**The mean nearest-neighbour distance of crystals that contain tungsten: a screening study**

Calculations with PW91 in SIESTA 5.4.2 are made one candidate at a time to find which of 11 crystals that contain tungsten has a mean nearest-neighbour distance of 1.969 Å, within 0.030 Å.

Each candidate is listed below with its mean atomic mass, which is already known.

```
candidate        mean atomic mass (u)
TiV2WO8 (Pm)                       38
NbAlW (P-6m2)                     101
WMo (CsCl type)                   140
WO3 (P6/mmm)                       58
Nb3WO8 (Pmmm)                      49
TiIr2WO8 (Pm)                      62
Ta2NbWS8 (P2/m)                    75
VW (CsCl type)                    117
TiIrW2O8 (Cmm2)                    61
TiWO5 (I4mm)                       45
TiAlW (P-6m2)                      86
```

In earlier results for crystals that contain tungsten, the mean nearest-neighbour distance is mostly larger when the mean atomic mass is higher. This relation is used to select the next candidate. Candidate 1 is Ta2NbWS8, and the result is 2.429 Å. Too high. Moving to a lower mean atomic mass, the next candidate is TiV2WO8 (38 u), with a result of 1.919 Å. A linear estimate based on the last two results points to a mean atomic mass of about 42 u, and TiWO5, the nearest remaining candidate at 45 u, yields 1.860 Å. The result for TiWO5 moved away from the target, contrary to the working rule, so the mean atomic mass does not determine the outcome alone. The search continues. With the result too low, the search turns to a higher mean atomic mass. WO3, with 58 u, gives 1.916 Å. The linear estimate from the last two results is a mean atomic mass of about 70 u. TiIr2WO8, with 62 u, is the nearest remaining candidate. Its result is 1.955 Å. This lies inside the tolerance, which identifies this crystal as the one sought.